The question addressed here is which biaxial strain in the (0001) plane brings the volume per atom of Si2Ge2SnC (P3m1) to 20.115 Å³, to within 0.070 Å³, and it is answered by a series of r2SCAN calculations with the unnamed code. Only the settings -2, -1, 0, +1 and +2 % are admissible in the runs, which means that the search proceeds over these values alone.

The search opens with a run at 0 %, which gives 19.464 Å³.

As the current result is too low and stretching a crystal usually gives it more volume, the search continues on the side this indicates, with +1 %. That run gives 19.792 Å³.

A linear estimate based on the two latest runs puts the target near +2.0 %. Running at +2 %, the nearest available setting, we obtain 20.124 Å³.

The target of 20.115 Å³ is thus met within the tolerance, which concludes the search.